This search covers 8 crystals that contain lithium. The aim is a Young's modulus of 92.5 GPa, with a tolerance of 2.0 GPa, and the Young's modulus is computed with PBE+D4 in CP2K for one candidate at a time. Earlier calculations already give the volume per atom for every candidate. These values are collected here.

<table>
<tr><th>candidate</th><th>volume per atom (Å³)</th></tr>
<tr><td>Li2Te (antifluorite)</td><td>22.13</td></tr>
<tr><td>BaLiH3 (cubic perovskite)</td><td>12.42</td></tr>
<tr><td>BaLiCl3 (cubic perovskite)</td><td>22.86</td></tr>
<tr><td>Li2Se (antifluorite)</td><td>17.46</td></tr>
<tr><td>Li4SeS (R-3m)</td><td>16.44</td></tr>
<tr><td>Li2O (antifluorite)</td><td>8.09</td></tr>
<tr><td>Li2CdSiSe4 (I-4)</td><td>23.91</td></tr>
<tr><td>Li2S (antifluorite)</td><td>14.93</td></tr>
</table>

Within crystals that contain lithium, earlier results link a larger volume per atom to a lower Young's modulus in most cases. This relation shapes the choice of candidates.

A first run for Li2Te yields 47.6 GPa. Too low. We therefore moved to a smaller volume per atom and took Li4SeS, with 16.44 Å³. It yields 72.2 GPa. A straight line through the last two results puts the target at a volume per atom of about 11.74 Å³. Of the remaining candidates, BaLiH3 (12.42 Å³) comes nearest, and it gives 92.4 GPa. This is within the tolerance, so this crystal is the one sought.